This search goes through 13 crystals of space group R3 one at a time, calculating the band gap with PBE in CP2K, until one reaches 2.80 eV within 0.10 eV. For each candidate, the mean nearest-neighbour distance from earlier calculations is as follows:

| candidate | mean nearest-neighbour distance (Å) |
|---|---|
| MnBiO3 | 2.038 |
| NiPt3Si4 | 2.406 |
| TiAl2BiO6 | 1.966 |
| ScAlGaInS6 | 2.449 |
| Li2ZrWO6 | 1.961 |
| Na2TiMoO6 | 1.960 |
| K6NbVSe8 | 2.739 |
| Co3NiSi4 | 2.326 |
| Hf3Nb3SnSb | 2.807 |
| ZnSiBi2O6 | 1.955 |
| YGa2InO6 | 2.067 |
| CrAl3O6 | 1.888 |
| Ti3V3GaGe | 2.526 |

Going by earlier results for crystals of space group R3, candidates with a larger mean nearest-neighbour distance should mostly have a smaller band gap, so the choice is made on that basis. We began with NiPt3Si4, which gives 0.00 eV. The result is below the target, so we moved to ZnSiBi2O6, whose mean nearest-neighbour distance is smaller at 1.955 Å. It gives 2.79 eV. This is the crystal sought, so the search ends here.